At which biaxial strain in the (100) plane does the density of ZnCdW2O8 (P2) reach 7.38 g/cm³, within 0.02 g/cm³? Calculations with PET-OMat-S in UPET 0.3.1 answer this. Runs can only be done at -1.5, 0, +1.5 and +3 %. Nothing in between is available.

The search begins at 0 %, with a result of 7.50 g/cm³. So far the result is too high. It is known that stretching a crystal usually lowers its density. This points to +3 % as the next setting, and it gives 7.27 g/cm³.

A straight line through the last two runs reaches the target at about +1.6 %. The nearest available setting is +1.5 %, which gives 7.38 g/cm³. That is close enough to the target of 7.38 g/cm³, so the search stops here after three runs.